Finding a crystal with a chosen formation energy among crystals of space group Fm-3m

Using GPAW with PW91, we calculate the formation energy of one candidate at a time until one of the 10 crystals of space group Fm-3m comes within 0.1000 eV/atom of −2.2203 eV/atom.

The mean atomic mass of all candidates is known beforehand and is given in the table.

```
candidate  mean atomic mass (u)
W3Mo                        162
WMo3                        118
In3W                        132
Li3Ga                        23
ScTaGe2O6                    47
Ba2LiAgF6                    50
BaCaSn2O6                    51
InW3                        167
K2TaNbO6                     45
Sr2HfTiO6                    50
```

For crystals of space group Fm-3m, earlier results give a useful rule: the mean atomic mass and the formation energy mostly rise together, so a higher mean atomic mass points to a higher formation energy. We let this guide the search.

The first candidate is Ba2LiAgF6, and its formation energy comes out as −2.9581 eV/atom. Too low. We therefore choose BaCaSn2O6, with a higher mean atomic mass of 51 u, and obtain −2.1511 eV/atom. This crystal is the one we were looking for, since its result lies within the tolerance of the target.